**Locating a target strain normal to the plane for CdSe (wurtzite) by scanning the biaxial strain in the (11-20) plane**

This work finds, by PET-OMAD-S calculations with UPET, the biaxial strain in the (11-20) plane for which the strain normal to the plane of CdSe (wurtzite) equals 0.84 % to within 0.20 %. Within this study, simulations are restricted to -1.6, -0.8, +0.8 and +1.6 %.

Initially, at −1.6 %, the value is 1.91 %.

Physical reasoning sets the next step: a crystal that is stretched in a plane usually gets thinner across it. As the value is too high, the search continues at −0.8 % and obtains 0.94 %. Agreement with the target of 0.84 % is within the tolerance, which concludes the search after two runs.